Biaxial strain in the (001) plane required for a target volume per atom in BaI2 (Pnma)

The question was at which biaxial strain in the (001) plane the volume per atom of BaI2 (Pnma) reached 45.987 Å³, within 0.100 Å³. It was answered with PBE calculations in GPAW. Runs were available for 0, +1.5, +3 and +4.5 %, and only for these.

The search began at 0 %, which gave 44.319 Å³. The result up to this point was too low, and stretching a crystal usually gives it more volume. The search accordingly moved to +3 %, where the value was 45.958 Å³. With this the target of 45.987 Å³ was met within the tolerance, and the search stopped.